Calculations with PBEsol in VASP 6.6.1 are used to find the biaxial strain in the (0001) plane at which the basal-plane Drude plasma energy of NbN (NiAs type) equals 3.53 eV within 0.03 eV. Only the settings -2.4, -1.2, 0, +1.2 and +2.4 % are available for calculation, and no values in between can be run.

The first run, at 0 %, gives 3.25 eV.
Since the result is too low and a single run says nothing about direction, +2.4 % is tried next. The result is 3.54 eV.
This is within the tolerance. The search is complete after two runs.
Interpolating between the runs places exactly 3.53 eV near +2.32 %.